## Matching a set ionisation energy within films that contain gallium

The task is to find, among 14 films that contain gallium, the one with an ionisation energy of 4.973 eV within 0.040 eV. Calculations with PBE+D3(BJ) in VASP treat the candidates one by one. A separate method, PBE, supplies the relaxed crystal structures used here. For each candidate, the band gap is already known from earlier calculations:

| candidate | crystal structure | film | band gap (eV) |
|---|---|---|---|
| Na2LiGaAs2(110) | Cmce | 13.9 Å | 0.709 |
| Al2GaInP4(010) | Cm | 9.9 Å | 1.125 |
| GaAs(110) | zinc blende | 14.2 Å | 0.727 |
| AlGaPN(11-20) | R3m | 8.7 Å | 0.269 |
| NaGaSe2(101) | I4/mcm | 7.4 Å | 1.929 |
| Ga2InBiAs2(11-20) | P3m1 | 8.6 Å | 0.532 |
| GaInSb2(11-20) | R3m | 11.4 Å | 0.456 |
| Al2GaAs3(100) | Imm2 | 8.1 Å | 1.145 |
| CsGaS2(100) | C2/c | 10.7 Å | 2.511 |
| Ga3SbAs2(010) | Imm2 | 18.8 Å | 0.343 |
| AlGa2SbAs2(010) | Imm2 | 18.8 Å | 0.565 |
| GaAlN2(010) | Cm | 7.9 Å | 2.071 |
| GaAlAs2(11-20) | R3m | 6.1 Å | 0.349 |
| GaInAs2(11-20) | R3m | 8.4 Å | 0.924 |

In earlier results for films that contain gallium, the ionisation energy is mostly higher when the band gap is larger. The candidates are chosen with this in mind.

The search starts with AlGa2SbAs2(010), whose ionisation energy comes out at 4.702 eV.

The result falls short of the target. The search moves to a larger band gap and takes GaInAs2(11-20) (0.924 eV), which gives 4.944 eV.

This matches the target of 4.973 eV, and the search ends after two runs.